For HfSi4Ge4C (R3m), the pressure is varied until the density reaches 5.26 g/cm³ within 0.02 g/cm³, with each run calculated by r2SCAN in VASP. The choice is limited to 0, 2.5, 5 and 7.5 GPa, because runs were possible only at these settings.

We start at 0 GPa, which gives 5.12 g/cm³.

Up to this point the value was too low. It is known that pressure raises the density, so the search moved to 2.5 GPa and obtained 5.27 g/cm³.

This is within the tolerance, so the search ended after two runs.

Exactly 5.26 g/cm³ would lie at about 2.33 GPa, based on interpolation between the runs.